Task: among 14 crystals that contain thallium, find one with an effective electron mass of 0.63 mₑ (tolerance 0.03 mₑ). Method: PBE, in CP2K, one candidate per run. Structural relaxation was done separately, with PBEsol.

The band gap of each candidate is known from earlier calculations:

| candidate | band gap (eV) |
|---|---|
| NaTlPb2I6 (P4/mmm) | 1.19 |
| Ga3InTl2P6 (P-4m2) | 0.38 |
| KNa2TlF6 (Fm-3m) | 3.42 |
| Na4TlBrCl4 (R-3m) | 3.47 |
| CsTlP2S6 (Imm2) | 1.58 |
| GaTlTeSe (Amm2) | 0.32 |
| YTlO3 (R32) | 1.16 |
| NbTlPb2O6 (Amm2) | 1.32 |
| GaTlTeSe (P4/mbm) | 0.42 |
| RbTlPb2I6 (P4/mmm) | 1.24 |
| CaInTlN2 (Cm) | 0.31 |
| Y2TlCuS4 (Cmcm) | 0.75 |
| CaAlTlN2 (Cm) | 1.42 |
| CaGaTlN2 (Cm) | 0.57 |

Earlier results for crystals that contain thallium show that those with a larger band gap mostly have a larger effective electron mass. This guides the choice among the candidates. For Y2TlCuS4, the first candidate, the effective electron mass is 0.59 mₑ. Too low. Next candidate, larger in band gap: NaTlPb2I6 (1.19 eV), with 0.15 mₑ. Against the rule of thumb, NaTlPb2I6 moved the result away from the target. Band gap alone does not decide, and the search goes on. Since the last result is too low, the next candidate has a larger band gap: KNa2TlF6, at 3.42 eV, giving 0.65 mₑ. The target is 0.63 mₑ, and this crystal meets it. Total: three runs.